**A target elastic constant C13 among crystals that contain platinum**

Goal: an elastic constant C13 of 28 GPa (tolerance 5 GPa) among 10 crystals that contain platinum. Method: PBE in SIESTA 5.4.2, one candidate per run. For each candidate, the mean nearest-neighbour distance from earlier calculations is as follows.

| candidate | mean nearest-neighbour distance (Å) |
|---|---|
| PdPtBiSb (P3m1) | 2.8019 |
| CdPtCl6 (R-3) | 2.4016 |
| ZnGa2Pt (P-3m1) | 2.5942 |
| LaPtSb (P-6m2) | 2.9164 |
| ZnPtGe2 (P-3m1) | 2.5958 |
| Co3PtSi4 (R3) | 2.3709 |
| Li2PtH4 (I4/mmm) | 1.8238 |
| ZnAgPt2 (P4/mmm) | 2.7864 |
| Na4PtO4 (I4/m) | 2.1208 |
| PdPt4 (R-3m) | 2.7904 |

I guide the choice by a trend seen in earlier results for crystals that contain platinum: those with a larger mean nearest-neighbour distance mostly have a higher elastic constant C13.

Starting candidate: ZnPtGe2, result 51 GPa. To bring the value down, I picked CdPtCl6, with a smaller mean nearest-neighbour distance (2.4016 Å), and got 31 GPa. This is the crystal the search was meant to find, and no further candidates need checking.